### Finding the pressure at which MoSi2 (I4/mmm) reached the mean nearest-neighbour distance we wanted

We used CP2K 2026.2 with PBE to work out which pressure gave MoSi2 (I4/mmm) a mean nearest-neighbour distance of 2.5956 Å, allowing 0.0020 Å either way. Only the settings 0, 3, 6 and 12 GPa are admissible for the calculations.

We opened with a run at 0 GPa. It returned 2.6035 Å. Since pressure usually brings the atoms closer together, and our value was too high, we went to 6 GPa next. It came out at 2.5864 Å. Joining the last two results with a straight line pointed to about 2.8 GPa for the target. The run at 3 GPa, the nearest available setting, gave 2.5947 Å. That fell inside the tolerance, and we were done after three runs.